Search among crystals that contain cobalt for a given mean nearest-neighbour distance

Task: find, among 12 crystals that contain cobalt, a crystal whose mean nearest-neighbour distance is 2.47 Å (tolerance 0.02 Å). Method: LDA, program: SIESTA, one candidate per run. The table below gives the known mean atomic mass of each candidate.

```
candidate            mean atomic mass (u)
Co3Pt2Re3 (P-6m2)                     141
CoAs2 (Pnnm)                           70
CoPtSi2 (P2_1)                         78
TiCo2RuSi8 (P4/mmm)                    41
CoIrSb2O6 (P4mm)                       59
CoCu3 (R-3m)                           62
Co8SiGe3 (Imm2)                        60
AlCo (CsCl type)                       43
CoMoSe2S2 (Cm)                         63
Co5RuW2 (Amm2)                         95
FeCoB2 (I-4m2)                         34
Co2PdPtSi4 (Pm)                        66
```

Earlier results for crystals that contain cobalt show that those with a higher mean atomic mass mostly have a larger mean nearest-neighbour distance. This guides the choice of the next candidate.

1. For CoAs2, the first candidate, the calculated mean nearest-neighbour distance is 2.31 Å.
2. Too low, so a higher mean atomic mass is chosen: Co5RuW2, at 95 u. Result: 2.47 Å.

The tolerance is met, and the search ends with this crystal.